# Selection among crystals of space group P4/mmm by minimum direct gap

We search 8 crystals of space group P4/mmm for a minimum direct gap of 3.574 eV, allowing a tolerance of 0.070 eV. Each candidate is treated individually with VASP 6.6.1 at the BLYP level.

The mean nearest-neighbour distance of each candidate, known from earlier calculations, is listed below.

```
candidate	mean nearest-neighbour distance (Å)
Sc3AlN4	2.144
SrCaZr2O6	2.262
TiSnPb2O6	2.189
Ba2TiSnO6	2.222
BaSrZr2O6	2.287
Sr2TiSnO6	2.175
SrZr2PbO6	2.279
TiGe2SnO6	2.148
```

For crystals of space group P4/mmm, prior data suggest that the mean nearest-neighbour distance and the minimum direct gap rise together: a larger mean nearest-neighbour distance mostly coincides with a larger minimum direct gap. This relation is used to guide the search. The search starts with Sc3AlN4, which gives 0.291 eV. With the result too low, BaSrZr2O6 is selected for its larger mean nearest-neighbour distance (2.287 Å). Its calculated value is 3.542 eV. With this result, the desired crystal has been found after two runs in total.